We search 9 crystals that contain cadmium for one with a volume per atom of 13.710 Å³, within 0.700 Å³, and calculate the volume per atom with r2SCAN+rVV10 in the unnamed plane-wave code for one candidate at a time. The table below lists the mean atomic mass of each candidate, which is already known.

| candidate | structure | mean atomic mass (u) |
|---|---|---|
| CdPbSe2 | P-6m2 | 119.4 |
| CdSiN2 | P-6m2 | 42.1 |
| Mn3Cd2Re3Ge4 | Cmmm | 103.2 |
| CdSnSe2 | P-6m2 | 97.3 |
| CdZnS2 | P3m1 | 60.5 |
| MgZn3Cd2Se3S3 | P31m | 64.9 |
| Cd2SeS | R-3m | 84.0 |
| CdCl2 | R-3m | 61.1 |
| CdGeSe2 | P-6m2 | 85.7 |

The choice follows a trend from earlier results for crystals that contain cadmium: where the mean atomic mass is higher, the volume per atom is mostly larger. The first candidate is CdGeSe2, and its volume per atom comes out at 30.745 Å³. The result is too high, so we move to a crystal with a lower mean atomic mass: CdZnS2, with 60.5 u. It gives 22.079 Å³. To bring the value down, we take CdSiN2, a crystal with a lower mean atomic mass of 42.1 u. The result is 14.140 Å³. The result identifies this crystal as the one sought, which completes the search.